The goal is a minimum direct gap of 3.4 eV, within 0.1 eV. The candidates are 9 crystals with the wurtzite structure. We calculate them one after the other with MS2, using VASP.

For each candidate, the volume per atom is known from earlier work. Here are the values.

```
candidate  volume per atom (Å³)
MgSe                     26.166
AlSb                     29.422
CdS                      25.422
CdSe                     28.722
BeO                       6.824
InP                      25.732
SiGe                     21.412
BP                       11.556
CdTe                     34.554
```

Earlier results for crystals with the wurtzite structure show a pattern. Those with a larger volume per atom mostly have a smaller minimum direct gap. This guides our choice.

The first candidate is CdSe. The calculation gives 1.0 eV. The value is below the target. So the next crystal should have a smaller volume per atom. SiGe has 21.412 Å³, and it gives 1.0 eV. This is too low. So we pick a crystal with a smaller volume per atom: BP, with 11.556 Å³. It gives 3.5 eV. So this crystal is the one we wanted. We stop.